The question was which of 8 crystals of space group P3m1 that contain selenium had a bulk modulus of 40.3 GPa, within 0.6 GPa. The bulk modulus was calculated with MACE-MPA-0 in MACE, one candidate at a time.

Earlier calculations had already given the mean nearest-neighbour distance for every candidate. These values are collected below.

| candidate | mean nearest-neighbour distance (Å) |
|---|---|
| Mg3Te2Se | 2.70 |
| MgSnPbSe3 | 2.93 |
| Hg2TeSe | 2.76 |
| Zn2TeSe | 2.54 |
| MgCuSeS | 2.38 |
| Ge2SnTeSe2 | 2.79 |
| Zn3TeSeS | 2.46 |
| Cd2TeSe | 2.75 |

Among crystals of space group P3m1 that contain selenium, a larger mean nearest-neighbour distance had mostly gone with a lower bulk modulus in earlier results. The choice of candidates followed this trend.

The first candidate was Ge2SnTeSe2, whose bulk modulus came out at 28.7 GPa.

This was too low, so a crystal with a smaller mean nearest-neighbour distance was taken next: Zn2TeSe, whose mean nearest-neighbour distance was 2.54 Å. It gave 48.7 GPa.

A linear estimate from the last two results placed the target near a mean nearest-neighbour distance of 2.65 Å. The closest remaining candidate was Mg3Te2Se, with 2.70 Å, which gave 40.6 GPa.

The crystal Mg3Te2Se met the target with 40.6 GPa, after three runs.